**Step by step: choosing the share of As replaced by P for a wanted mean nearest-neighbour distance in Ga3In3SbAs5 (Pm)**

In this example, the question is at which share of As replaced by P the mean nearest-neighbour distance of Ga3In3SbAs5 (Pm) reaches 2.47 Å, within 0.01 Å. To answer it, we run calculations with PBE in VASP 6.6.1. You cannot pick any value you like here. Runs are possible at 0, 20, 60, 80 and 100 %, and at no other settings.

The first calculation, at 0 %, gives 2.57 Å. With the first run at the end of the range and its value too high, the settings on one side are all that is left. The run with 20 % gives 2.54 Å. Next, we draw a straight line through the last two points. It meets the target near 67 %, so we run at 60 %, the closest setting, and get 2.50 Å. We are moving the right way but have not arrived. A run further on, at 80 %, gives 2.49 Å. That moved toward the target but fell short. The next run is at 100 %, further along, and gives 2.47 Å. That is within the tolerance of the target, so the search is finished.